### Finding the share of Y replaced by Al that gives YScN2 (C2) a chosen lattice parameter b

To find where the lattice parameter b of YScN2 (C2) equals 9.5867 Å within 0.0400 Å, we vary the share of Y replaced by Al and calculate each setting with PET-OMat-S+D3(BJ) in UPET 0.3.1. We compute this quantity only at 0, 33.3, 66.7 and 100 %.

A first calculation at 100 % gives 9.0435 Å. Because the first run sits at an extreme setting and its value falls short of the target, every remaining candidate lies on one side. The next run uses 33.3 % and yields 9.7712 Å.

The target lies between the results at 33.3 % and 100 %, so we run at 66.7 % next, which gives 9.5676 Å. With this value inside the tolerance around the target of 9.5867 Å, the search concludes.